Which of these 12 films with (0001) faces has a surface energy of 0.60 J/m², within 0.10 J/m²? We calculate the surface energy with EAM in LAMMPS, one candidate at a time.

For each candidate, the mean nearest-neighbour distance is known from previous calculations. We list these values first.

\begin{tabular}{lrrr}
\hline
candidate & crystal structure & film & mean nearest-neighbour distance (Å) \\
\hline
W4Mo(0001) & R-3m & 4.6 Å & 2.6263 \\
W3Mo(0001) & R-3m & 5.5 Å & 2.6533 \\
TiW4(0001) & R-3m & 4.6 Å & 2.6464 \\
Zr2Ta3(0001) & R-3m & 4.9 Å & 2.7771 \\
CuAu2(0001) & P-3m1 & 19.8 Å & 2.6942 \\
Ti(0001) & hcp & 9.3 Å & 2.9113 \\
Cu(0001) & P6\_3/mmc & 10.5 Å & 2.5373 \\
Ag3Au(0001) & P6\_3/mmc & 4.7 Å & 2.7599 \\
Au(0001) & P6\_3/mmc & 16.8 Å & 2.8363 \\
Ag(0001) & hcp & 9.6 Å & 2.8656 \\
Ag2Au(0001) & CdI2 type & 14.5 Å & 2.8534 \\
MgAl2(0001) & CdI2 type & 14.3 Å & 2.9183 \\
\hline
\end{tabular}

For films with (0001) faces, earlier results give a useful rule: the mean nearest-neighbour distance and the surface energy mostly move in opposite directions, so a larger mean nearest-neighbour distance points to a lower surface energy. We let this guide the search. We start with TiW4(0001). Its surface energy is 3.34 J/m². Too high. We therefore choose MgAl2(0001), with a larger mean nearest-neighbour distance of 2.9183 Å, and obtain 0.62 J/m². This result agrees with 0.60 J/m² within the tolerance, and the search ends with this crystal after two runs.